## Adjusting strain along [111] under uniaxial stress to reach a given volume per atom in ZnCr2Se4 (spinel)

At which strain along [111] under uniaxial stress does ZnCr2Se4 (spinel) have a volume per atom of 21.16 Å³, within 0.01 Å³? This is determined with PBE calculations in VASP 6.6.1. The available settings are limited to -2.4, -1.6, -0.8 and 0 %. No other values can be run.

At 0 %, the result is 21.23 Å³. The value is too high. Since stretching a crystal usually gives it more volume, the next run uses -1.6 %, which gives 21.07 Å³.

The last two runs, joined by a straight line, meet the target at roughly -0.70 %. The next run is at -0.8 %: 21.15 Å³. The target is met within the tolerance, which ends the search.

The following table summarizes each run in the sequence in which it was carried out.

| strain (%) | volume per atom (Å³) |
|---|---|
| 0 | 21.23 |
| -1.6 | 21.07 |
| -0.8 | 21.15 |